Which of these 13 crystals that contain arsenic has a volume per atom of 33.11 Å³, to within 0.70 Å³? We find out by calculating candidates one after another with BEEF-vdW in VASP.

Here is the known mean atomic mass for every candidate.

| candidate | mean atomic mass (u) |
|---|---|
| AlNi5As (P4/mmm) | 56 |
| Al5Sb2As3 (Imm2) | 60 |
| In3As2N (Cmc2_1) | 85 |
| GaBAsP (R3m) | 47 |
| Ni5GeAs (P4/mmm) | 63 |
| Ga5Sb2As3 (Imm2) | 82 |
| In5Sb2As3 (Imm2) | 104 |
| MgBeSi2As4 (I-4) | 49 |
| InAs (zinc blende) | 95 |
| CaBiAsO6 (P312) | 47 |
| SrBiAsO6 (P312) | 52 |
| SrMg2As2 (P-3m1) | 57 |
| MgBeGe2As4 (I-4) | 60 |

For crystals that contain arsenic, earlier results point to a trend: the mean atomic mass and the volume per atom mostly rise together. So a higher mean atomic mass suggests a larger volume per atom, and we pick accordingly.

Starting with MgBeGe2As4, we get a volume per atom of 23.19 Å³. That is too low, so we move to a crystal with a higher mean atomic mass: Ga5Sb2As3, at 82 u. It gives 26.61 Å³. Since the value is too low, we try In5Sb2As3, which has a higher mean atomic mass of 104 u. Result: 32.98 Å³. That matches the target of 33.11 Å³, and the search ends with this crystal.